For SiC (rock salt), the strain along [111] under uniaxial stress is sought at which the mean nearest-neighbour distance equals 2.045 Å to within 0.001 Å. The runs were made in VASP with PBE. The runs are limited to 0, +1.2, +2.4 and +3.6 %, and no other settings can be calculated.

A first run was made at +3.6 %, giving 2.053 Å. Because stretching a crystal usually moves its atoms apart, a value that is too high indicates on which side the next setting should lie. The run is therefore made with +1.2 %. It gives 2.036 Å. Drawing a straight line through the last two results gives about +2.5 % for the target. At +2.4 %, the nearest setting available, 2.044 Å was found. The value is accepted, since it falls within the tolerance of the target. The search ends after three runs.

A summary of all runs is given below, arranged in the order of their execution.

```
strain (%),mean nearest-neighbour distance (Å)
3.6,2.053
1.2,2.036
2.4,2.044
```